The task: find among 11 crystals of space group Amm2 one whose minimum direct gap is 2.8 eV, within 0.1 eV. I worked through the candidates one at a time with HSE06@PBE in GPAW. The geometries were relaxed beforehand, using PBEsol.

Each candidate's mean atomic mass was available before the search:

| candidate | mean atomic mass (u) |
|---|---|
| Li4TeSeO8 | 25.9 |
| Li2TaNbO6 | 38.4 |
| Zr3HfS8 | 59.1 |
| BaZr2SnO6 | 53.4 |
| SnH5CN2Cl3 | 22.5 |
| ZrHf3S8 | 73.6 |
| KNbO3 | 36.0 |
| K4Ag2BiAs | 82.0 |
| BaGeO3 | 51.6 |
| NbPb2BiO6 | 81.2 |
| Al2GaInSbAs3 | 73.1 |

Earlier results offer a useful hint for crystals of space group Amm2. Those with a higher mean atomic mass mostly have a smaller minimum direct gap, so I chose with that in mind.

I began with ZrHf3S8 and got 1.8 eV. The value is too low, so the next candidate has a lower mean atomic mass: Zr3HfS8, at 59.1 u, giving 2.0 eV. That is too low, so next comes a crystal with a lower mean atomic mass: BaGeO3, with 51.6 u. It gives 2.8 eV. This crystal fits the target of 2.8 eV, and I stopped there after three runs.